## Crystals of space group P3m1 that contain tungsten: looking for a chosen net spin moment per atom

Which of 11 crystals of space group P3m1 that contain tungsten has a net spin moment per atom of 0.50 μB, within 0.02 μB? We calculate the net spin moment per atom one candidate at a time with PBEsol in VASP.

The table below lists the volume per atom for each candidate, taken from earlier calculations.

```
candidate  volume per atom (Å³)
VWN2                      11.09
Ta4CrW3N8                 10.22
TiWCN                     10.05
Co2CuW                    12.26
TiNbCo8W2                 11.77
Co3Ru2W                   12.38
CrRu2WN4                   9.63
Ti4WCN4                    9.82
MnWAsP                    14.07
TiAlCo8W2                 11.57
TiCo8W3                   11.60
```

To pick the next candidate, it helps that in earlier results for crystals of space group P3m1 that contain tungsten, those with a larger volume per atom mostly had a larger net spin moment per atom.

The search begins with CrRu2WN4. Its net spin moment per atom is 0.22 μB. Below the target. TiCo8W3 has a larger volume per atom, 11.60 Å³, and gives 0.04 μB. With TiCo8W3, the result went the wrong way despite the rule of thumb. The volume per atom is not the whole story, but we continue. Since the last value falls short of the target, a candidate with a larger volume per atom is chosen. Co3Ru2W (12.38 Å³) gives 0.51 μB. So this is the one, and no further candidates need checking.